Sought is a crystal among 12 crystals of space group Imm2 that contain phosphorus whose formation energy lies within 0.02 eV/atom of −0.28 eV/atom. Calculations use r2SCAN in the unnamed code, one candidate after another.

For each candidate, earlier calculations provide the volume per atom:

\begin{tabular}{lr}
\hline
candidate & volume per atom (Å³) \\
\hline
AlIn3P2N2 & 19.1 \\
TiSnP2N6 & 13.3 \\
GaIn4Sb2P3 & 28.1 \\
In5As2P3 & 26.8 \\
Ga3AsP2 & 21.0 \\
TaNbAsP & 16.6 \\
In5As3P2 & 27.4 \\
Al3AsP2 & 21.3 \\
In3AsP2 & 26.6 \\
Ga3Sb2P & 25.7 \\
Al2In3P5 & 23.5 \\
GaIn2P3 & 23.8 \\
\hline
\end{tabular}

For crystals of space group Imm2 that contain phosphorus, earlier results suggest that a larger volume per atom mostly comes with a higher formation energy. The candidates are picked with this in mind. For In5As2P3, the first candidate, the calculation gives −0.38 eV/atom. Below the target: a larger volume per atom is needed, and GaIn4Sb2P3, at 28.1 Å³, gives −0.28 eV/atom. Here the crystal meets the target of −0.28 eV/atom, and no further candidates need checking.